**Searching crystals that contain indium for a target minimum optical phonon frequency**

The question here is which of 10 crystals that contain indium has a minimum optical phonon frequency of 53 cm⁻¹, within 4 cm⁻¹, with the minimum optical phonon frequency calculated for one candidate at a time at the PET-OMat-S+D3(BJ) level in UPET. For each of the candidates, the bulk modulus has already been calculated in earlier work, and these values are collected in the table below.

| candidate | structure | bulk modulus (GPa) |
|---|---|---|
| GaIn4Sb3As2 | Cm | 47.34 |
| GaIn2P3 | Cmc2_1 | 69.68 |
| AlInBN3 | P2_1 | 214.72 |
| ScGaInN3 | P3m1 | 193.45 |
| Al3Ga2InP6 | Pm | 81.41 |
| ScInCu2O4 | R-3m | 133.57 |
| YInN2 | I4_1/amd | 163.73 |
| GaInBiAs | R3m | 46.17 |
| YAlInN3 | P2_1 | 141.79 |
| ScInN2 | P4/mmm | 185.20 |

Since earlier results for crystals that contain indium show that those with a higher bulk modulus mostly have a higher minimum optical phonon frequency, the bulk modulus of each candidate offered a guide to where its minimum optical phonon frequency would lie.

1. The first calculation, for ScInN2, returns 158 cm⁻¹.
2. Too high a result leads next to GaIn4Sb3As2, whose bulk modulus of 47.34 GPa is lower, and the calculation gives 34 cm⁻¹.
3. Joining the last two results by a straight line suggests a bulk modulus near 68.46 GPa. The nearest remaining candidate is GaIn2P3, with 69.68 GPa, for which the result is 56 cm⁻¹.

This value matches the target of 53 cm⁻¹ within the tolerance, so this crystal is the one sought.